Here is how I looked for the strain along [110] under uniaxial stress that brings the uniaxial stress of B2AsN (P-4m2) to 4.8 GPa, within 1.0 GPa. All runs used PBEsol in VASP. The setup allows runs at -3, -1.5, +1.5 and +3 %, but not at any other setting.

Starting at −3 %, the calculation gave −9.8 GPa. With the current value too low, and given that more stretching needs more tensile stress, the sensible next step was +1.5 %. It produced 5.0 GPa. Since that falls inside the tolerance, no further runs were needed. In total it took two runs. Exactly 4.8 GPa should lie at about +1.44 %, interpolating between the runs.